This entry looks for a maximum zone-centre phonon frequency without LO shift of 907 cm⁻¹, to within 20 cm⁻¹, among 12 crystals of space group R3m, calculating one candidate at a time with PET-MAD-S 1.6 in UPET 0.3.1.

Known bulk moduli of the candidates, taken from earlier calculations:

| candidate | bulk modulus (GPa) |
|---|---|
| Ga3In2P5 | 72.13 |
| GaIn6As5N2 | 69.00 |
| Ga4InSb4As | 48.76 |
| Al3Ga2SbAs4 | 63.62 |
| Zn5Cd2S7 | 69.11 |
| NaAsNF | 70.11 |
| ZrGe2N4 | 199.01 |
| Ga4BSb3As2 | 61.70 |
| Si9C | 99.13 |
| Sn4Te3SeS4 | 37.79 |
| Ti2MoSi2C5 | 190.77 |
| ZnRuP2 | 97.19 |

For crystals of space group R3m, past results show a higher bulk modulus usually together with a higher maximum zone-centre phonon frequency without LO shift. Candidates are picked accordingly.

Starting with Ti2MoSi2C5, the result is 879 cm⁻¹.

Since this falls short, a candidate with a higher bulk modulus is chosen: ZrGe2N4 (199.01 GPa), which returns 896 cm⁻¹.

Close enough to 907 cm⁻¹. This crystal is the one, found after two runs.